Target mean nearest-neighbour distance of SnTe (rock salt): search over the share of Sn replaced by Pb

The share of Sn replaced by Pb is varied until the mean nearest-neighbour distance of SnTe (rock salt) lies within 0.01 Å of 3.17 Å. The mean nearest-neighbour distance is obtained with r2SCAN+rVV10 in the unnamed plane-wave code. Only the settings 0, 25, 50, 75 and 100 % are available for calculation.

Starting at 75 %, the result is 3.23 Å.

The result is above the target. A second run at 100 % is needed to find the direction. It gives 3.25 Å.

The result moved away from the target. A run on the other side, at 50 %, gives 3.21 Å.

A larger step in the same direction is needed. The run at 25 % gives 3.19 Å.

The direction was right, but the step was short. At 0 %, further on, the result is 3.17 Å.

This is within the tolerance. The search is complete.